Among 12 crystals of space group P-6m2 that contain carbon, we look for a bulk modulus of 101.67 GPa, allowing 6.00 GPa. Candidates are calculated one after another with SevenNet-l3i5 in SevenNet 0.13.0. For each candidate, the mean nearest-neighbour distance is already known from earlier calculations:

| candidate | mean nearest-neighbour distance (Å) |
|---|---|
| Ta2Nb2CN3 | 2.228 |
| NbAlWC | 2.323 |
| Ca3TiBi2C | 2.759 |
| MgTiInC | 2.408 |
| MgHfInC | 2.484 |
| Mo2AlC | 2.334 |
| Ga2CO | 2.045 |
| NaLiB2C2 | 1.906 |
| In2CO | 2.256 |
| TiNbAlC | 2.326 |
| MgZrInC | 2.510 |
| Sc4AlGeC2 | 2.471 |

Since earlier results for crystals of space group P-6m2 that contain carbon mostly pair a larger mean nearest-neighbour distance with a lower bulk modulus, we choose candidates accordingly.

1. Our first calculation, for In2CO, yields 112.30 GPa.
2. To bring the value down, the search moves to a larger mean nearest-neighbour distance and takes NbAlWC (2.323 Å), which gives 171.15 GPa.
3. The result for NbAlWC moved away from the target, against the rule of thumb, so the mean nearest-neighbour distance is not all that counts. We continue the search. To bring the value down, the search moves to a larger mean nearest-neighbour distance and takes MgZrInC (2.510 Å), which gives 61.50 GPa.
4. A linear estimate from the last two points suggests a mean nearest-neighbour distance near 2.441 Å. Of those left, Sc4AlGeC2, at 2.471 Å, comes closest and yields 97.68 GPa.

The target is met by Sc4AlGeC2, with 97.68 GPa, after four runs.